### Searching crystals of space group R-3m for a crystal with a chosen density

Which of 11 crystals of space group R-3m has a density of 4.627 g/cm³, within 0.100 g/cm³? To find out, the density is calculated with PBE+D3(BJ) in VASP, one candidate at a time.

For every candidate, the mean atomic mass is known in advance and given in the following table.

| candidate | mean atomic mass (u) |
|---|---|
| Bi2S3 | 102.83 |
| LiSbBr4 | 74.72 |
| Cd2I3Cl | 106.83 |
| Y2Te2S | 93.01 |
| Ba2C | 95.56 |
| Au4Si3 | 124.59 |
| Sc2Te2Se | 84.82 |
| As8S9 | 52.23 |
| Bi2Se3 | 130.97 |
| Bi2Te3 | 160.15 |
| Sb2Te2Se | 115.54 |

In earlier calculations on crystals of space group R-3m, a higher mean atomic mass has mostly been accompanied by a higher density, which gives the search a sensible direction.

To start with, As8S9 is calculated and gives 4.345 g/cm³. Being too low, the result points towards a higher mean atomic mass, so Sc2Te2Se is tried next. Its mean atomic mass is 84.82 u, and it yields 5.437 g/cm³. Since the value is above the target, the search moves to a crystal with a lower mean atomic mass, namely LiSbBr4 (74.72 u), which gives 4.701 g/cm³. This result is close enough to the target of 4.627 g/cm³, which makes this crystal the one sought.